### Lattice parameter a of NiRuSi4 (R-3m) as a function of pressure

At which pressure does the lattice parameter a of NiRuSi4 (R-3m) reach 3.82 Å, within 0.01 Å? Calculations with PBEsol in VASP are used to find out. Runs can be done only at 0, 2.5, 5 and 10 GPa, and at no other settings.

Run one is at 0 GPa and comes out at 3.86 Å. 5 GPa comes next, because the value is too high and pressure usually shortens the lattice parameters. This run gives 3.82 Å. This result is within tolerance, and the search is done.